### Matching a target mean nearest-neighbour distance within crystals that contain cobalt

We screen 12 crystals that contain cobalt for a mean nearest-neighbour distance of 2.5028 Å, allowing 0.0020 Å, with sequential MEAM calculations in LAMMPS 22 Jul 2025.

For every candidate, the mean atomic mass is already known and appears in the table below.

```
candidate   structure  mean atomic mass (u)
CoPt             P2/m                   127
FeCo9           P-6m2                    59
Co3Cu2           P3m1                    61
Fe2Co2Ni         I4mm                    58
MnFe3CoNi3      P-4m2                    57
Co3Pd           P-3m1                    71
MnFe2Co          Imma                    56
Fe2CoNi        P4/mmm                    57
FeCoNi2          P4mm                    58
CoCu            P-3m1                    61
Co6Cu            R-3m                    60
CoNi           P4/mmm                    59
```

In earlier results for crystals that contain cobalt, crystals with a higher mean atomic mass mostly show a larger mean nearest-neighbour distance. The search relies on this trend.

The first candidate is Fe2Co2Ni, whose mean nearest-neighbour distance comes out at 2.4924 Å.

This is too low, so we turn to a crystal with a higher mean atomic mass: CoCu, with a mean atomic mass of 61 u, gives 2.5019 Å.

The crystal thus meets the target of 2.5028 Å, and no further candidate is needed.